This search looks for the strain along [100] under uniaxial stress that gives Cu2ZnSnS4 (Ama2) a volume per atom of 20.688 Å³, within 0.008 Å³. Each run is a calculation with PET-OMat-S in UPET. Runs were possible at a fixed set of values, namely 0, +0.8, +1.6 and +2.4 %.

We start at 0 %. The result is 20.533 Å³.

The result is too low. Basic physics says that stretching a crystal usually gives it more volume. This makes +0.8 % the sensible next setting. It returns 20.588 Å³.

The last two runs define a straight line. It hits the target at roughly +2.25 %. At +2.4 %, the nearest setting, the value is 20.693 Å³.

That is within the tolerance, so the search ends here.